Finding the share of Al replaced by Ga that gives Zn2Al3InO8 (Cm) a set formation energy

Task: find the share of Al replaced by Ga at which the formation energy of Zn2Al3InO8 (Cm) reaches -2.222 eV/atom within 0.030 eV/atom, using PBE calculations in Quantum ESPRESSO 7.5. Only the settings 0, 33.3, 66.7 and 100 % are available for runs.

First, at 100 %, the result is -1.618 eV/atom.
Since the first run, at an end setting, already gave a value that is too high, only one side is left. Next: 66.7 %, giving -1.827 eV/atom.
The last two runs, joined by a straight line, point to about 4 %. At 0 %, the closest available, the result is -2.220 eV/atom.
The target of -2.222 eV/atom is met within the tolerance, and the search stops here.